Which of 14 crystals of two elements has a Debye temperature of 405.5 K, within 20.0 K? The Debye temperature is calculated with PET-OMat-S in UPET, one candidate at a time.

The mean atomic mass of each candidate is already known and is listed below.

\begin{tabular}{lr}
\hline
candidate & mean atomic mass (u) \\
\hline
LiBi (P4/mmm) & 108.0 \\
Al3Rh5 (Cmmm) & 74.4 \\
Si7Ge3 (R3m) & 41.4 \\
NiMo3 (Cu3Au type) & 86.6 \\
Zn3In2 (R-3m) & 85.2 \\
Si5Sn3 (Amm2) & 62.1 \\
VAu3 (Cu3Au type) & 160.5 \\
HfC (rock salt) & 95.3 \\
Co2Cu (CdI2 type) & 60.5 \\
Al2S3 (R-3c) & 30.0 \\
LaTl3 (Cu3Au type) & 188.0 \\
CoCu2 (fluorite) & 62.0 \\
CoF2 (rutile) & 32.3 \\
Hg3As2 (Pn-3m) & 150.3 \\
\hline
\end{tabular}

Earlier results hold a useful trend for crystals of two elements. Their Debye temperatures mostly fall as their mean atomic masses rise, so a higher mean atomic mass points to a lower Debye temperature, and this guides the choice.

First comes VAu3, whose Debye temperature is 115.5 K. Below the target: the next choice is Al3Rh5, with a lower mean atomic mass of 74.4 u, giving 413.1 K. Its value matches the target of 405.5 K within the tolerance, so this is the crystal we were looking for.